We have 10 crystals that contain magnesium. We want one whose volume per atom is 27.7 Å³, give or take 0.7 Å³. Candidates are calculated one by one with PBEsol in VASP 6.6.1. The mean atomic mass is already known for every candidate. It is listed below.

| candidate | structure | mean atomic mass (u) |
|---|---|---|
| Mg2TeS | R3m | 52.1 |
| Mg3MnO4 | Pm-3m | 24.0 |
| MgHfInC | P-6m2 | 82.4 |
| Mg2SnTe3 | Immm | 91.7 |
| Mg2Zn3S5 | R3m | 40.5 |
| Ca2MgAs2H4O10 | P-1 | 22.0 |
| MgPb | C2/m | 115.8 |
| Mg3Zn5Se8 | Pm | 64.5 |
| Mg4Cd4Te7Se | P3m1 | 94.9 |
| Mg3HgF8 | Pmmm | 35.5 |

We use a rule from earlier results for crystals that contain magnesium. A higher mean atomic mass usually comes with a larger volume per atom. This guides the choice. Start with Mg4Cd4Te7Se. The calculated volume per atom is 33.0 Å³. Too high. The next candidate should have a lower mean atomic mass. We take Mg3Zn5Se8 (64.5 u), which gives 23.8 Å³. Drawing a straight line through the last two results suggests a mean atomic mass of about 77.4 u. Next is MgHfInC, which comes nearest with 82.4 u. It returns 17.6 Å³. MgHfInC does not follow the rule of thumb. Its result is further from the target. Other things besides the mean atomic mass matter, so we press on. A higher mean atomic mass should bring the value up. So we try Mg2SnTe3, at 91.7 u. The result is 27.8 Å³. This crystal meets the target of 27.7 Å³. The search is complete.